The question addressed here is at which biaxial strain in the (110) plane the volume per atom of Ga4SbAsP2 (I-4) reaches 22.89 Å³, within 0.04 Å³. It is answered by PBEsol calculations in VASP. The set of settings at which runs are possible is limited to -0.8, 0, +0.8 and +1.6 %.

At 0 %, the first calculation yields 22.59 Å³. The current value is too low. It is known that stretching a crystal usually gives it more volume. The search therefore moves to +1.6 %, which yields 23.13 Å³. A linear estimate from the last two runs gives about +0.89 %. Since +0.8 % is the nearest available setting, it is used next, yielding 22.86 Å³. The result is within the tolerance, so the search is complete after three runs.